The share of S replaced by Te is sought at which the lattice parameter c of Cd6SeS5 (Cm) reaches 10.1504 Å, within 0.0500 Å. This is answered by calculations with Stillinger-Weber in LAMMPS. No settings other than 0, 20, 60, 80 and 100 % can be used for the runs.

First, 80 % is tried. It gives 10.6225 Å.
This is too high. From one run, the direction is not known. So a second run is made at 20 %. It gives 10.1199 Å.
This lies within the tolerance of the target. The search is finished after two runs.